Problem: at which biaxial strain in the (0001) plane does the mean nearest-neighbour distance of Cd4Te3Se (P3m1) reach 2.7485 Å, within 0.0020 Å? I answer this with r2SCAN calculations in VASP. Runs are only possible at -2, -1, 0, +1 and +2 %.

I start at 0 %, which gives 2.7693 Å. -1 % is the next setting I try, because the value is too high and stretching a crystal usually moves its atoms apart. It yields 2.7589 Å.

A straight line through the last two runs reaches the target at about -2.0 %. The nearest available setting is -2 %, which gives 2.7495 Å. I am now within the tolerance of the target and stop after three runs.